At which shear strain between [110] and [001] does the minimum direct gap of Y3SiBrN4 (P-43m) come to 2.128 eV, within 0.010 eV? This question is addressed by PBE calculations performed with VASP 6.6.1. The search is restricted to the discrete settings 0, +1.5, +3 and +4.5 %.

Starting at +4.5 %, we obtain 1.968 eV. The starting setting lay at the end of the available range and produced a value that was too low. Only settings on one side are thus admissible, and +1.5 %, tested next, gives 2.090 eV. From a linear estimate through the last two points, the target should lie at roughly +0.6 %. At 0 %, the closest available setting, we obtain 2.149 eV. Although the results for the adjacent settings 0 % and +1.5 % enclose the target of 2.128 eV, neither is sufficiently close. The search therefore ends without a match, the best result being 2.149 eV for 0 %. Interpolating linearly gives an estimate of roughly +0.5 %.